At which pressure does the volume per atom of TiB2 (P6/mmm) reach 8.04 Å³, within 0.02 Å³? To answer this I ran calculations with LDA in the unnamed code. Runs are possible only at the following settings: -2, -1, 0, 0.9, 2.1, 4.5, 9, 15, 22.5 and 30 GPa.

A first run at 0 GPa gave a value of 8.18 Å³. With the result too high, I relied on the fact that pressure lowers the volume per atom. That points towards 2.1 GPa, which gave 8.11 Å³.

Drawing a straight line through the last two results, one arrives at about 4.20 GPa. The closest setting available is 4.5 GPa, and it gave 8.05 Å³. With this result the target is met within the tolerance, after three runs.